Picking one of the films that contain rubidium by its ionisation energy

The search covers 9 films that contain rubidium, looking for an ionisation energy of 3.280 eV within 0.200 eV. I calculated the ionisation energy for one candidate at a time, with PBE in the unnamed code.

From earlier calculations, the band gap of each candidate is already known:

```
candidate        crystal structure                    film  band gap (eV)
RbKY2F8(11-20)                   –  8 Å, Rb at the surface           6.38
RbTlSnF6(11-20)               P3m1                   9.3 Å           4.86
Rb2SnO2(100)            P2_12_12_1                  11.8 Å           1.94
Rb2Se(110)            antifluorite                  17.2 Å           1.53
RbCl(001)                rock salt                   6.7 Å           4.68
Rb2NiTe2(010)                 Immm                   8.2 Å           0.63
RbF(001)                 rock salt                  14.4 Å           4.87
RbBiO2(001)                   C2/c                   7.6 Å           2.08
RbLuSO(11-20)                  R3m                   3.7 Å           2.79
```

The choice is guided by earlier results for films that contain rubidium: in those, a larger band gap mostly came with a higher ionisation energy.

For the first run I took RbLuSO(11-20), and the result is 4.798 eV.

This is more than the target, which points toward a smaller band gap. Rb2Se(110), with 1.53 eV, gives 3.365 eV.

That is close enough to 3.280 eV, so the search stops with this crystal.